Target: minimum direct gap of 2.80 eV, tolerance 0.10 eV, among 8 crystals of space group R-3c. Minimum direct gap is computed per candidate, using LDA in GPAW 26.7.0. These calculations start from structures relaxed with PBEsol.

The table lists the known mean atomic mass of each candidate.

```
candidate  mean atomic mass (u)
NaNO3                     17.00
LiNO3                     13.79
ZnGeO3                    37.20
ZnSiO3                    28.29
ScBO3                     20.75
YCoO3                     39.17
ZnCO3                     25.08
In2O3                     55.53
```

Guide for the selection: in earlier results for crystals of space group R-3c, mean atomic masses and minimum direct gaps mostly move in opposite directions.

1. First candidate: YCoO3. Minimum direct gap: 0.21 eV.
2. The result is below target, so NaNO3, with a lower mean atomic mass of 17.00 u, is next. It gives 3.23 eV.
3. From a linear estimate, the target lies at a mean atomic mass of about 20.16 u. ScBO3 has 20.75 u and yields 4.17 eV.
4. The result for ScBO3 moved away from the target, against the rule of thumb. Mean atomic mass is not all that counts. Result too high. Next candidate ZnSiO3, mean atomic mass 28.29 u, higher than before. Result 2.74 eV.

That matches the target of 2.80 eV, so this crystal is the answer. Search closed after four runs.